Finding the share of Se replaced by Te that gives Ta2Se3S (P3m1) the wanted density of states near the Fermi level

For Ta2Se3S (P3m1), we want the share of Se replaced by Te at which its density of states near the Fermi level equals 0.533 states/eV per atom within 0.005 states/eV per atom. Runs with r2SCAN in GPAW 26.7.0 settle this. The crystal structures had been relaxed with PBE+D3(BJ) before these calculations. The settings available for the runs were 0, 33.3, 66.7 and 100 %, and no others.

We start at 100 %, which gives 0.545 states/eV per atom.

With the first run at an extreme setting and its value too high, every remaining setting lies on one side of it. Of these, we take 33.3 % next, and it gives 0.506 states/eV per atom.

Going by a straight line through the last two runs, the target lies at about 79 %. So the next run is at 66.7 %, the nearest possible setting, which gives 0.532 states/eV per atom.

That is close enough to the target of 0.533 states/eV per atom, and the search stops after three runs.